# Finding the shear strain between [001] and [100] at which V3B2 (P4/mbm) reaches a target mean nearest-neighbour distance

Finding the shear strain between [001] and [100] at which the mean nearest-neighbour distance of V3B2 (P4/mbm) is 2.071 Å, within 0.001 Å, took several r2SCAN calculations in VASP, which I describe below. Bear in mind that the calculations can be set up at 0, +1.5, +3 and +4.5 % and at no other settings.

My starting point was +4.5 %, and the result there was 2.065 Å. Because the run at the end of the range already gave too low a value, the remaining candidates all lay on one side of it. Of those, +1.5 % was next, and it gave 2.077 Å. A straight line through the last two runs reaches the target at about +3.0 %, and the nearest setting available is +3 %, which gave 2.071 Å. Since this lies within the tolerance, the search was complete after three runs.